# Adjustment of biaxial strain in the (0001) plane to meet a volume per atom specification for Hg2SeS (P3m1)

Target: a volume per atom of 27.5 Å³ for Hg2SeS (P3m1), within 0.1 Å³. The setting varied is biaxial strain in the (0001) plane, and the volume per atom is calculated with r2SCAN using VASP. Only the following settings can be checked: -2.4, -1.2, 0, +1.2 and +2.4 %.

Run 1 was made at 0 % and gave 27.9 Å³. So far the value is too high, and stretching a crystal usually gives it more volume. On that basis -2.4 % is next. Outcome: 27.2 Å³. The next setting comes from a straight line through the last two runs, which hits the target at roughly -1.4 %. Nearest available is -1.2 %, with 27.5 Å³. The result meets the target (27.5 Å³) within tolerance. Search complete.